The question is which strain along [001] under uniaxial stress gives ZrAl (P4/mmm) a volume per atom of 18.476 Å³, allowing 0.010 Å³. It is settled by LDA calculations in VASP 6.6.1. Calculations are available only at the following settings: -1.6, -0.8, 0, +0.8 and +1.6 %.

The search begins at 0 %, with a result of 18.374 Å³. The value so far is too low. Since stretching a crystal usually gives it more volume, the next setting is +0.8 %, on the side this points to. It gives 18.426 Å³. A straight line through the last two runs reaches the target at about +1.57 %. The nearest available setting is +1.6 %, which gives 18.473 Å³. With that, the result lies within the tolerance, and the search stops after three runs.

All runs are collected in the following table, in the order carried out.

| strain (%) | volume per atom (Å³) |
|---|---|
| 0 | 18.374 |
| 0.8 | 18.426 |
| 1.6 | 18.473 |